The question is at which pressure the change in volume per atom of TaNb2AsO10 (Pm) reaches −5.11 %, within 0.30 %. I answered it with calculations using PBEsol in VASP. As for the grid, it covers 4, 8, 12 and 16 GPa and nothing in between, since no other settings could be run.

A first run at 4 GPa yields −2.17 %. With the first run at the end of the range already too high, the search could only move one way. Running 12 GPa gave −5.78 %. With the target bracketed by 4 GPa and 12 GPa, a run at 8 GPa follows, giving −4.04 %. No setting hits the target. The target of −5.11 % lies between the results for 8 GPa and 12 GPa, two neighbouring settings, but neither is within tolerance. The closest is 12 GPa at −5.78 %, and a straight line between the two results reaches the target at about 10.5 GPa.